This section searches 14 single layers for one with an electron affinity of 3.925 eV within 0.100 eV. Each candidate's electron affinity is calculated in turn with PBEsol, using Quantum ESPRESSO 7.5. The geometries used here are not relaxed with the same method as the properties. They come from an earlier relaxation with PBE. Earlier calculations give the following values of band gap for the candidates.

| candidate | band gap (eV) |
|---|---|
| GeAs | 1.34 |
| SiC | 2.50 |
| CdPbO2 | 1.53 |
| PbO | 2.47 |
| HfSnS4 | 0.28 |
| CuInS2 | 1.07 |
| S3Br | 0.19 |
| InTe | 1.34 |
| TiSe2 | 0.52 |
| SrBi2O4 | 2.74 |
| CdSnCl4 | 2.96 |
| ZnO | 0.73 |
| NbReWS6 | 1.30 |
| GeSnO2 | 2.89 |

For single layers, previous results indicate that the electron affinity is mostly smaller where the band gap is larger, and the search makes use of this.

TiSe2 is taken first, and its electron affinity is 5.693 eV. With the value above the target, a candidate with a larger band gap is needed, and GeAs (1.34 eV) gives 3.908 eV. The result is within tolerance of the target, which identifies this as the crystal sought.